The effective hole mass of crystals of space group P2_1 and the closest match to a target

An effective hole mass of 0.25 mₑ, within 0.06 mₑ, is the target for a search among 15 crystals of space group P2_1. The calculations use PBEsol in VASP, one candidate after another. The table gives the band gap of the candidates, known from earlier calculations.

| candidate | band gap (eV) |
|---|---|
| Na3AsSe2S2 | 0.77 |
| CaLiSiHO4 | 4.90 |
| Co2SbAsS2 | 0.47 |
| Cd2SiGeN4 | 1.38 |
| AlInBN3 | 2.32 |
| SiGeSn2O8 | 1.40 |
| Na2IBrO6 | 3.88 |
| AlGaInN3 | 1.67 |
| Na5YSe2S2 | 2.46 |
| In4Se3S | 0.41 |
| K2ZnCdO3 | 0.98 |
| MgZnSi2N4 | 3.66 |
| CaLiGeHO4 | 3.90 |
| Al2GaInSbAs3 | 0.58 |
| WMoS6 | 1.02 |

Among crystals of space group P2_1, a larger band gap has mostly gone with a larger effective hole mass in earlier results, and the search uses this as a guide.

Starting with CaLiSiHO4, the result is 1.57 mₑ.

Too high, so the search moves to a smaller band gap. The choice is AlInBN3, with 2.32 eV, which gives 0.94 mₑ.

The result is too high. A crystal with a smaller band gap follows, Na3AsSe2S2 at 0.77 eV, and gives 0.82 mₑ.

To lower the result, a crystal with a smaller band gap is taken: In4Se3S (0.41 eV). Its result is 0.25 mₑ.

This crystal meets the target of 0.25 mₑ within the tolerance and is the one that was looked for.